The share of Te replaced by Se at which the volume per atom of SnTe (rock salt) reaches 29.79 Å³, within 0.20 Å³, is sought here by calculations with PBEsol in Quantum ESPRESSO 7.5. The settings considered here are restricted to 0, 25, 50, 75 and 100 %.

An initial run is made at 0 % and results in 30.76 Å³. The first calculation used the setting at one end of the range and gave a value above the target. The search was accordingly restricted to the remaining side, where 25 % yielded 29.68 Å³. The search ends at 25 %, which gives 29.68 Å³ and satisfies the target, after two runs. By interpolation between the runs, the target of exactly 29.79 Å³ is placed at about 22.5 %.